Finding the share of Si replaced by Sn at which SiGe (zinc blende) reaches a target lattice parameter a

At which share of Si replaced by Sn does the lattice parameter a of SiGe (zinc blende) reach 5.6798 Å, within 0.0300 Å? We answer this with LDA calculations in VASP. Keep in mind that runs exist for 0, 25, 50, 75 and 100 % only.

The first run, at 100 %, gives 6.0841 Å. Our first run sat at the end of the range of settings, and its value came out too high. Only settings on one side remain, so we try 50 % next, which gives 5.7990 Å. The linear estimate from the last two runs is about 29 %. Of the available settings, 25 % is nearest. It gives 5.6617 Å. That meets the target of 5.6798 Å within the tolerance, and the search ends.